This brief records a search among 13 crystals of the NiAs type for a Young's modulus of 113 GPa (tolerance 9 GPa). Each candidate is calculated in turn with GPAW at the PBEsol level.

The formation energy of each candidate is known from earlier calculations and is listed below.

| candidate | formation energy (eV/atom) |
|---|---|
| TiSi | -0.411 |
| PtBi | -0.272 |
| PdTe | -0.384 |
| TaAs | -0.524 |
| NbP | -1.058 |
| ScN | -1.732 |
| ScSe | -1.690 |
| NiAs | -0.323 |
| GeTe | -0.039 |
| InN | 0.328 |
| NiSe | -0.288 |
| NiSb | -0.321 |
| NiBi | -0.066 |

Earlier results for crystals of the NiAs type show that those with a higher formation energy mostly have a lower Young's modulus. This relation guides the choice of the next candidate.

The first candidate is NbP, with a Young's modulus of 291 GPa. The last value being too high, InN follows, with a higher formation energy of 0.328 eV/atom. It returns 117 GPa. This crystal therefore meets the requirement, and the search concludes after two runs.